### Choosing strain along [001] under uniaxial stress to set the uniaxial stress of HfTiV2N4 (Pmm2)

I search for the strain along [001] under uniaxial stress that brings the uniaxial stress of HfTiV2N4 (Pmm2) to 2.908 GPa ± 0.500 GPa, calculating with PET-OMat-S in UPET 0.3.1. Available settings: -1.6, -0.8, +0.8 and +1.6 %. Calculations at other settings are not possible.

My first run is at -0.8 %. It gives -2.913 GPa.

Result so far: too low. It is known that more stretching needs more tensile stress, which points to +1.6 %. That run gives 5.309 GPa.

A linear estimate from the two latest runs gives about +0.90 %. The closest setting I can use is +0.8 %. It gives 2.994 GPa.

This meets the target within the tolerance, which ends the search after three runs.